**Finding the biaxial strain in the (0001) plane that gives AlIn5As2P4 (P3m1) the wanted mean nearest-neighbour distance**

We want to find the biaxial strain in the (0001) plane at which AlIn5As2P4 (P3m1) has a mean nearest-neighbour distance of 2.5150 Å, within 0.0020 Å. The runs are done with GFN1-xTB in tblite 0.8.0. Keep in mind that calculations are available only at -3, -2, -1 and 0 %, so the answer has to be one of these settings.

We start at -2 % and obtain 2.5099 Å. So far the result is too low. Recall that stretching a crystal usually moves its atoms apart. Following that, we try 0 % next and obtain 2.5281 Å. A linear estimate from the last two points puts the target near -1.4 %. We take the closest setting, -1 %, and obtain 2.5187 Å. Between -2 % and -1 % there is no further setting to try, and neither of them is within the tolerance of the target, which lies between their results. The best we can report is -1 %, giving 2.5187 Å. If we draw a straight line between the two results, it crosses 2.5150 Å near -1.4 %.